Target: a band gap of 1.453 eV, within 0.100 eV. Candidates: 12 films that contain oxygen. Each is calculated in turn with PBEsol, using VASP 6.6.1. Known mean nearest-neighbour distances of the candidates, from earlier calculations:

| candidate | crystal structure | film | mean nearest-neighbour distance (Å) |
|---|---|---|---|
| Ag2O(111) | Pn-3m | 10.9 Å | 2.0397 |
| Hf2Sn3O10(001) | – | 8 Å, Hf at the surface | 1.9915 |
| NbGaO4(110) | C2/m | 10.8 Å | 1.8662 |
| TiNbO4(010) | Cmmm | 13.5 Å | 1.9416 |
| SrBi2O6(11-20) | P-31m | 8.4 Å | 2.1121 |
| TiO2(001) | I4_1/amd | 9.6 Å | 1.9292 |
| InCuO2(11-20) | P3m1 | 5.1 Å | 1.9882 |
| Ag3NO2(101) | – | 8 Å, N at the surface | 2.0400 |
| RhIrO4(010) | Cmmm | 6.4 Å | 1.9471 |
| AlGaO3(100) | C2/m | 5.9 Å | 1.8120 |
| AgReO4(001) | I4_1/a | 11.3 Å | 1.8722 |
| MgBeO2(11-20) | P3m1 | 13.5 Å | 1.6834 |

In earlier results for films that contain oxygen, mean nearest-neighbour distances and band gaps mostly move in opposite directions. A larger mean nearest-neighbour distance thus suggests a smaller band gap. First candidate: AgReO4(001), with 1.758 eV. To lower the result, the next crystal has a larger mean nearest-neighbour distance: TiO2(001), 1.9292 Å, giving 1.429 eV. This crystal meets the target 1.453 eV, and the search ends.